**Crystals of the CsCl type that contain titanium: locating a target density of states near the Fermi level**

Calculations with LDA in FLEUR, done one candidate at a time, are used to find which of 8 crystals of the CsCl type that contain titanium has a density of states near the Fermi level of 0.865 states/eV per atom within 0.030 states/eV per atom. Relaxed structures served as input, obtained beforehand with PBEsol.

Each candidate's mean atomic mass, known beforehand, is given in the following table.

| candidate | mean atomic mass (u) |
|---|---|
| TiPt | 121.47 |
| TiFe | 51.86 |
| TiAu | 122.42 |
| TiMo | 71.91 |
| TiCo | 53.40 |
| TiNi | 53.28 |
| MgTi | 36.09 |
| TiPd | 77.14 |

Within crystals of the CsCl type that contain titanium, earlier results link a higher mean atomic mass to a higher density of states near the Fermi level in most cases, which guides the choice of candidates.

A first calculation, for TiNi, yields 1.391 states/eV per atom. Too high a value calls for a lower mean atomic mass. The candidate MgTi, with 36.09 u, is calculated next and gives 0.854 states/eV per atom. After two runs, MgTi is found to meet the target with a result of 0.854 states/eV per atom.